Using MACE at the MACE-MPA-0 level, we search for the pressure at which the density of Ti2Pt3Ir3B2 (P4mm) equals 14.895 g/cm³ within 0.040 g/cm³. In the present work, only the settings 0, 3, 6 and 12 GPa were accessible to calculation.

An initial calculation at 0 GPa yields 14.446 g/cm³. The value obtained so far is too low. Since pressure raises the density, the next run used 3 GPa, which gave 14.667 g/cm³. From a linear estimate through the last two points, the target is expected near 6.1 GPa. We therefore run at 6 GPa, the closest available setting, and obtain 14.869 g/cm³. This falls within the tolerance, and the search is accordingly concluded.